## Lattice parameter a of KScSn2O6 (Amm2) as a function of pressure

Calculations with PET-OMat-S+D3(BJ) in UPET 0.3.1 are used to find the pressure that gives KScSn2O6 (Amm2) a lattice parameter a of 7.8872 Å, with a tolerance of 0.0100 Å. Runs are available at 0, 4, 8 and 16 GPa and at no intermediate or further settings.

The run at 8 GPa is the first and gives 7.9865 Å.

The result so far is too high. Since pressure usually shortens the lattice parameters, the next run used 16 GPa, which gave 7.8897 Å. This is within the tolerance, so the search ends after two runs.